Which of the chlorine-doped crystals has the wanted substitution energy

Goal: a substitution energy of 0.50 eV, to within 0.06 eV. The candidates are 12 chlorine-doped crystals. PET-MAD-S 1.6+D3(BJ) calculations in UPET are run for one at a time. Each candidate has a known distance to the site's neighbours. These values come from earlier calculations and are listed below.

```
candidate  crystal structure                                                               defect  mean distance to neighbours (Å)
BiSb3Te6                 R3m                                           Cl-doped, cell of 30 atoms                           3.0017
SiS2                       –                                    Cl-doped, sheet, cell of 36 atoms                           2.2756
HfSnSeS3                P3m1                                           Cl-doped, cell of 24 atoms                           2.6596
Mg2SO                 P4/mmm  Cl-doped, +0.5% biaxial strain in the (001) plane, cell of 32 atoms                           2.4389
WS2                        –                                    Cl-doped, sheet, cell of 36 atoms                           2.4818
WSeS                   P-6m2                                           Cl-doped, cell of 24 atoms                           2.5070
Sb2Te2Se                 P-1                                           Cl-doped, cell of 30 atoms                           3.1348
HfSeS                 P2_1/m                                           Cl-doped, cell of 24 atoms                           2.6920
Zn6SeS5                 P3m1                                           Cl-doped, cell of 48 atoms                           2.5388
ZrHfS4                  P2/m    Cl-doped, +2% biaxial strain in the (100) plane, cell of 24 atoms                           2.7239
Sb2Se3                  Pnma                                           Cl-doped, cell of 40 atoms                           2.9055
ZrHfSe2S2              P-3m1                                           Cl-doped, cell of 24 atoms                           2.6636
```

The choice is guided by earlier results. In chlorine-doped crystals, a larger distance to the site's neighbours mostly comes with a lower substitution energy.

For Cl-doped Sb2Se3, the first candidate, the calculation gives -0.68 eV.

Below target, so the search turns to a smaller distance to the site's neighbours. Cl-doped WS2 has 2.4818 Å and gives 0.52 eV.

That is close enough to 0.50 eV. The search ends after two runs.